Identification of a crystal of prescribed shear modulus among crystals that contain aluminium

For 11 crystals that contain aluminium, the shear modulus is computed one by one with PBEsol using VASP, until a value of 26 GPa within 2 GPa is found.

Values of the formation energy are available for all candidates from earlier calculations. They are set out in the following table.

\begin{tabular}{lr}
\hline
candidate & formation energy (eV/atom) \\
\hline
Al3GaAg4O8 (R-3m) & -1.87 \\
AlNiCuRh (Pmm2) & -0.27 \\
Al2InSbP2 (Cm) & -0.30 \\
Al2SbP (P4/mmm) & -0.01 \\
TaAlCuPt (F-43m) & -0.41 \\
Al4RuMo (Cmmm) & -0.34 \\
AlGa2InSb4 (P3m1) & -0.08 \\
Al3CuRu (I4mm) & -0.42 \\
Al2Ga2SbAs3 (Cmm2) & -0.28 \\
LaAl2Cu3O6 (C2/m) & -2.09 \\
Y2ScAlN4 (C2/m) & -1.64 \\
\hline
\end{tabular}

Earlier results for crystals that contain aluminium show that a higher formation energy mostly goes with a lower shear modulus. This is used to guide the choice of candidates.

1. A first calculation is made for Al2SbP, giving 22 GPa.
2. Too low a value calls for a lower formation energy, and AlGa2InSb4, with −0.08 eV/atom, is calculated next, yielding 25 GPa.

The crystal looked for is thus identified, its result matching the target of 26 GPa.